The question was what strain along [0001] under uniaxial stress brings the maximum zone-centre phonon frequency without LO shift of MgZnO2 (R-3m) to 541.4 cm⁻¹, give or take 0.5 cm⁻¹. I searched for the answer with PBEsol in VASP 6.6.1. I can't choose the setting freely. The runs can be done at -3, -2, -1 and 0 % and at no other values.

At 0 %, the first result was 534.7 cm⁻¹.

The value from my first run was too low, and that run had used the last setting available in that direction. That left one side only, so I tried -2 % and got 541.2 cm⁻¹.

With 541.2 cm⁻¹ at -2 %, the target of 541.4 cm⁻¹ is met. Altogether that was two runs.